Here the aim is to adjust the share of Nb replaced by Mo until the lattice parameter a of NbAs (I4_1md) comes within 0.0010 Å of 3.4409 Å. Each run is a calculation with PET-MAD-S 1.6 in UPET. In the present case, a calculation can be run at 0, 5.56, 10 and 25 % only.

We begin at 10 % and obtain 3.4558 Å. This is too high. Since a single run does not tell us in which direction to go, we make a second run at 0 %, which gives 3.4661 Å. If we draw a straight line through the last two runs, it meets the target at roughly 24.5 %. We therefore take the nearest available setting, 25 %, and obtain 3.4410 Å. The value agrees with the target of 3.4409 Å within the tolerance, which concludes the search after three runs.